# Finding the biaxial strain in the (0001) plane that gives Sb2Te2Se (R-3m) a wanted volume per atom

The question here concerns Sb2Te2Se (R-3m): what biaxial strain in the (0001) plane brings its volume per atom to 29.87 Å³, give or take 0.04 Å³? Calculations with PBE+D3(BJ), carried out in Quantum ESPRESSO, provide the answer. For this question we are restricted to runs at -1.6, -0.8, 0, +0.8 and +1.6 %.

We begin at 0 %, where the calculation yields 29.65 Å³.
The result up to this point is too low. It is known that stretching a crystal usually gives it more volume, so the setting has to be shifted accordingly, and with +1.6 % the calculation gives 30.07 Å³.
A linear estimate from the last two runs places the target at roughly +0.84 %, so the next run is at the nearest available setting, +0.8 %. It gives 29.88 Å³.
That is within the tolerance around the target of 29.87 Å³, which brings the search to an end.

For reference, every run discussed so far is collected in the following table, in the order in which it was carried out.

```
strain (%)	volume per atom (Å³)
0	29.65
1.6	30.07
0.8	29.88
```